Matching a target elastic constant C44 within crystals of three elements

One at a time, candidates from 11 crystals of three elements are calculated with SevenNet-0 in SevenNet, until one shows an elastic constant C44 of 64 GPa within 3 GPa.

The following values of volume per atom come from earlier calculations on the candidates.

| candidate | structure | volume per atom (Å³) |
|---|---|---|
| AlFeNi6 | P4/mmm | 11.1 |
| AlCuTe2 | P3m1 | 28.0 |
| Mg3Te2Se | I-4m2 | 31.7 |
| Co2NiGe6 | P-3m1 | 15.4 |
| ZnNiTe2 | P-3m1 | 20.8 |
| InCo2Ni | I4/mmm | 13.3 |
| LuYO3 | P3m1 | 13.3 |
| FePd2Pt | F-43m | 14.7 |
| Co4GeAs | P-6m2 | 11.7 |
| ZrHfN2 | P4/nmm | 12.0 |
| ZnNiTe2 | R3m | 26.2 |

Among crystals of three elements, a larger volume per atom has mostly gone with a lower elastic constant C44 in earlier results, and the search uses this as a guide.

For the first candidate, LuYO3, the result is 74 GPa. Since the value is too high, the search turns to a larger volume per atom, choosing Co2NiGe6 (15.4 Å³). It gives 15 GPa. Since the value is too low, the search turns to a smaller volume per atom, choosing FePd2Pt (14.7 Å³). It gives 63 GPa. With this result the target is met, and the search among the crystals is complete.